Target density of Zn2Cd4Te5Se (Pmm2): scan over biaxial strain in the (010) plane

Calculations with SevenNet-0+D3(BJ) in SevenNet were used to find the biaxial strain in the (010) plane giving Zn2Cd4Te5Se (Pmm2) a density of 5.687 g/cm³, within 0.006 g/cm³. Runs were possible only at the following settings: 0, +0.8, +1.6 and +2.4 %.

The first run, at 0 %, gave 5.723 g/cm³. The value so far was too high. Since stretching a crystal usually lowers its density, the next run used +1.6 %, which gave 5.644 g/cm³. A straight line through the last two runs reached the target at about +0.73 %. The nearest setting available, +0.8 %, gave 5.683 g/cm³. This was close enough to 5.687 g/cm³, and the search was closed after three runs.